Among 13 films that contain oxygen, one is sought whose ionisation energy equals 5.9 eV to within 0.1 eV. Calculations with r2SCAN+D4 in the unnamed code are made for a single candidate at a time. The band gap of each candidate is known from earlier calculations and is listed below.

```
candidate,crystal structure,film,band gap (eV)
KAg2AsO4(100),I-42m,5.9 Å,1.319
Mg3ZnO4(110),P4/mmm,6.3 Å,2.941
ThSiO4(100),I4_1/amd,10.7 Å,4.926
ZnCd3O4(010),C2/m,4.9 Å,0.241
Th2CeO6(001),Immm,5.8 Å,1.779
LaCuO2(10-10),R-3m,6.7 Å,0.359
MgO(11-20),wurtzite,6.6 Å,3.713
GaCuO2(11-20),R-3m,5.9 Å,1.019
In2O3(0001),R-3c,4.8 Å,1.661
SrZnO2(010),Pnma,8.3 Å,2.008
Sr3Al2O6(101),I4/mmm,3.7 Å,3.230
ZnCdO2(110),P4/mmm,6.8 Å,0.325
Ga2O3(11-20),R-3,7.6 Å,2.761
```

For films that contain oxygen, previous results indicate that the ionisation energy is mostly higher where the band gap is larger, and the search makes use of this.

In2O3(0001) is taken first, and its ionisation energy is 5.6 eV. This is too low, so a crystal with a larger band gap comes next: SrZnO2(010), whose band gap is 2.008 eV. It gives 4.3 eV. The rule of thumb fails for SrZnO2(010), whose result lies further from the target, so the band gap cannot be all that matters. The search continues from here. Since the result is below the target, MgO(11-20) is chosen next for its larger band gap of 3.713 eV. Its result is 5.9 eV. MgO(11-20) meets the target with 5.9 eV, after three runs.